### Searching among crystals that contain tin for a given elastic constant C33

The search concerns 8 crystals that contain tin. The aim is to find one with an elastic constant C33 of 106.30 GPa ± 3.00 GPa, calculating the candidates one at a time with MACE-MPA-0 in MACE. Earlier calculations provide the following volume per atom for the candidates.

| candidate | structure | volume per atom (Å³) |
|---|---|---|
| LiSnPb | P6_3/mmc | 26.955 |
| ZrRuSn2O6 | R3m | 14.101 |
| SiGe6Sn3 | R3m | 26.401 |
| CdSnP2 | R3m | 26.504 |
| NiAuSn | I4/mmm | 17.801 |
| Ge3Sn3P8 | R-3m | 22.009 |
| NiCuSn2 | P3m1 | 18.430 |
| CaSc2SnO6 | R3 | 12.859 |

The choice is guided by earlier results for crystals that contain tin. In these, a larger volume per atom mostly accompanies a lower elastic constant C33.

For the first candidate, CdSnP2, the calculated elastic constant C33 is 87.72 GPa.

The value lies below the target. Next comes SiGe6Sn3, which has a smaller volume per atom, namely 26.401 Å³, and gives 103.75 GPa.

The result matches the target of 106.30 GPa within the tolerance. This crystal is the one looked for.